At what pressure does the density of BaSnSO2 (P4/mmm) reach 6.317 g/cm³, to within 0.020 g/cm³? We answer this with calculations using r2SCAN in VASP. We can carry out runs at 0, 2, 4 and 8 GPa and at no other settings.

The first run, at 0 GPa, gives 5.906 g/cm³. So far the value is too low. Physics gives a clear hint here: pressure raises the density. Following that hint, we move to 4 GPa and obtain 6.125 g/cm³. Drawing a straight line through the last two results, we expect the target at roughly 7.5 GPa. We run at 8 GPa, the closest available setting, and obtain 6.316 g/cm³. The search is finished, since this value is close enough to 6.317 g/cm³. It took three runs.